Which thickness of a film with (11-20) faces brings the electron affinity of ZnCdTe2 (P3m1) to 3.60 eV, give or take 0.03 eV? The answer comes from PBE calculations in the unnamed plane-wave code. No values are stored for settings other than 4.5, 6.8, 9 and 11.3 Å.

Starting at 11.3 Å gives a value of 3.80 eV.

A first run at the edge of the range gave a value that was too high. Because settings remain on one side only, 6.8 Å is tried next. It gives 3.59 eV.

Since this lies within the tolerance of the target, no further runs are needed.